The aim is to find the biaxial strain in the (0001) plane that brings the density of Ga6In6TeSe9S2 (P31m) to 4.966 g/cm³ within 0.010 g/cm³. We calculate this with PBE+D3(BJ) in GPAW 26.7.0. We compute this quantity only at 0, +1.2, +2.4 and +3.6 %.

At 0 %, the calculation yields 5.141 g/cm³. The value so far is too high. Since stretching a crystal usually lowers its density, the next run uses +2.4 %, which gives 4.971 g/cm³. With this value inside the tolerance around the target of 4.966 g/cm³, the search concludes.